## Searching among crystals of three elements for a crystal with a chosen density

Among 10 crystals of three elements, the aim is to find a crystal with a density of 4.16 g/cm³, within 0.30 g/cm³. Each candidate is calculated in turn, using PBE in VASP.

Already known for every candidate, the mean atomic mass is given in the following table.

| candidate | mean atomic mass (u) |
|---|---|
| Ga3In2P5 (I-4m2) | 59.4 |
| Ta3Cr3C4 (P3m1) | 74.7 |
| La3TaO7 (Cmmm) | 64.5 |
| MnFe2Pt (Pmm2) | 90.4 |
| CoNi2Pt (R3m) | 92.8 |
| GaCo2As (P2_1) | 65.6 |
| GaIn2As3 (C222_1) | 87.4 |
| Ca2Zn5O7 (R3m) | 37.1 |
| AlWBi (I4mm) | 139.9 |
| NaBiS2 (Fdd2) | 74.0 |

For crystals of three elements, a higher mean atomic mass has mostly been found together with a higher density in earlier results. The search uses this to decide which candidate to calculate next.

Starting the search, CoNi2Pt is calculated first and gives 12.42 g/cm³. With the last result too high, Ca2Zn5O7 is chosen next for its lower mean atomic mass of 37.1 u. Its calculation gives 4.44 g/cm³. Since the result lies within the tolerance around the target of 4.16 g/cm³, this crystal is the one sought, and the search is complete.